Screening of crystals of space group P-4m2 for a set minimum direct gap

Here, 11 crystals of space group P-4m2 are candidates, and the task is to find one whose minimum direct gap is 0.703 eV, within 0.100 eV. Minimum direct gap is calculated for each in turn with PW91 in GPAW 26.7.0. The table lists the mean atomic mass of each candidate, which is already known.

```
candidate  mean atomic mass (u)
GaAlAs2                      62
AlInP2                       51
Cd2SeS                       84
GaAlSb2                      85
Zr3HfS8                      59
Zr3HfO8                      48
Mg2SeS                       40
Zn2SeS                       60
GaAlN2                       31
Zr3HfSe8                     90
GaInP2                       62
```

For crystals of space group P-4m2, earlier results indicate that the minimum direct gap is mostly smaller where the mean atomic mass is higher, which informs the choice of candidate. For the first candidate, Zn2SeS, the result is 1.469 eV. Too high. Next comes GaAlAs2, whose mean atomic mass is higher at 62 u, and it gives 0.836 eV. Since the result is too high, Cd2SeS is chosen for its higher mean atomic mass (84 u). It gives 0.679 eV. Here the result falls within the tolerance, identifying this crystal as the one looked for.